In this exercise, we search 12 crystals of space group P4/mmm for one with an effective electron mass of 0.660 mₑ, to within 0.020 mₑ. Each candidate is calculated separately with PBEsol in GPAW 26.7.0.

From earlier calculations we already know the band gap of every candidate. Here they are:

| candidate | band gap (eV) |
|---|---|
| RbAgCl2 | 1.31 |
| Cs2SnPbF6 | 1.75 |
| CsRbMg2F6 | 7.01 |
| HfSnSO2 | 0.65 |
| BaCaHf2O6 | 3.54 |
| Rb5PI2 | 0.53 |
| YScAl2O6 | 1.80 |
| La2YAlO6 | 1.72 |
| Y2ScAlO6 | 2.35 |
| Rb2SnPbI6 | 0.52 |
| KScTi2O6 | 1.84 |
| SrCaHf2O6 | 3.63 |

For crystals of space group P4/mmm, a larger band gap mostly goes with a larger effective electron mass, according to earlier results. This helps us decide which candidate to try. First we calculate La2YAlO6 and obtain 0.631 mₑ. The result is below the target. We therefore pick a crystal with a larger band gap, KScTi2O6 (1.84 eV), and get 0.664 mₑ. The result is within the tolerance, and this crystal is the one the search was after.